Search for the biaxial strain in the (0001) plane that gives Bi3SbTe6 (R3m) the wanted volume per atom

Calculations with PET-MAD-S 1.6+D3(BJ) (UPET 0.3.1) were used to establish which biaxial strain in the (0001) plane brings the volume per atom of Bi3SbTe6 (R3m) to 34.13 Å³, with a tolerance of 0.03 Å³. Runs are restricted to -1.5, -1, -0.5 and 0 %.

A value of 34.46 Å³ is obtained in the first run, at 0 %.

Given that stretching a crystal usually gives it more volume, and that the value so far is too high, the next setting is -1 %. It gives 34.13 Å³. Since this is within the tolerance, no further runs are needed, and the search is complete after two runs.